Adjusting biaxial strain in the (0001) plane to reach a chosen in-plane stress for Al2PN (R3m)

For Al2PN (R3m), at which biaxial strain in the (0001) plane does the in-plane stress come to 4.81 GPa within 0.50 GPa? This is settled by vdW-DF-cx calculations in SIESTA 5.4.2. We can run at -2.4, -1.2, +1.2 and +2.4 % and at no other settings.

The first run, at +1.2 %, gives 2.55 GPa. Current result too low. Physically, more stretching needs more tensile stress. That points towards +2.4 %, which returns 4.97 GPa. With 4.97 GPa at +2.4 %, the target of 4.81 GPa is met, and the search ends after two runs.